Setting the pressure to reach a target density in CrMo3CN3 (Pm)

We sought the pressure at which the density of CrMo3CN3 (Pm) reaches 8.387 g/cm³, within 0.007 g/cm³. The density was calculated with PBE in SIESTA. Only 0, 1.5, 3 and 6 GPa are available as settings for the runs.

Starting at 6 GPa, we obtain 8.489 g/cm³.

It is known that pressure raises the density. The result so far was too high, so the next setting was 1.5 GPa. This gave 8.383 g/cm³.

This is within the tolerance, and the search ends.